**The pressure at which Ti2SiPbO8 (P3m1) reaches a target volume per atom**

At which pressure does the volume per atom of Ti2SiPbO8 (P3m1) come to 24.22 Å³, within 0.05 Å³? We determine this with PBEsol in the unnamed code. Only the settings 0, 1, 2, 3 and 4 GPa are open to calculation.

At 1 GPa, the first run yields 23.95 Å³. So far the result is too low, and pressure lowers the volume per atom. The search therefore continues with 0 GPa and obtains 24.20 Å³. The value falls within the tolerance, and the search concludes here.